We wish to determine the strain along [0001] under uniaxial stress for which Sc2InN3 (P-3m1) has a transverse strain of 0.215 %, allowing a tolerance of 0.040 %. Each trial is a calculation with LDA, carried out in GPAW 26.7.0. The search is restricted to the settings at which runs can be performed, namely -2, -1, +1 and +2 %.

The first run, at +2 %, gives -0.388 %. Because a crystal that is stretched in one direction usually shrinks across it, a result that is too low tells us on which side of the current setting to look. The next run uses +1 % and yields -0.200 %. A straight line through the last two runs reaches the target at about -1.2 %. The nearest available setting is -1 %, which gives 0.211 %. The result is within the tolerance, so the target of 0.215 % is met and no further runs are needed.

The following table gathers the runs just described, arranged in the order in which they were performed.

| strain (%) | transverse strain (%) |
|---|---|
| 2 | -0.388 |
| 1 | -0.200 |
| -1 | 0.211 |